**Target formation energy of HfZn3Ga3 (R-3m): scan in share of Ga replaced by Al**

For HfZn3Ga3 (R-3m), the share of Ga replaced by Al is varied until the formation energy is within 0.001 eV/atom of -0.157 eV/atom. All runs use SevenNet-0 in SevenNet. The data set contains runs at 0, 33.3, 66.7 and 100 % and at no other settings.

The search starts at 0 %, which gives -0.162 eV/atom.

Result of the first run, at an extreme setting: too low. Settings on one side are therefore excluded, and 33.3 % is run next. It gives -0.157 eV/atom.

This value meets the target within the tolerance, and the search is finished after two runs.